At what biaxial strain in the (0001) plane is the density of WMoSe4 (P-6m2) equal to 8.251 g/cm³, within 0.010 g/cm³? We answer with PBE+D3(BJ) runs in VASP. We may compute the crystal at 0, +0.5, +1 and +1.5 % and at no other setting.

Run 1, at 0 %, gives 8.325 g/cm³. The value is too high. We know that stretching a crystal usually lowers its density, so +1 % is the setting to try, and it yields 8.192 g/cm³.

A straight line through the last two runs reaches the target at about +0.56 %. The nearest available setting is +0.5 %, which gives 8.258 g/cm³. This is within the tolerance, and the search stops here, after three runs.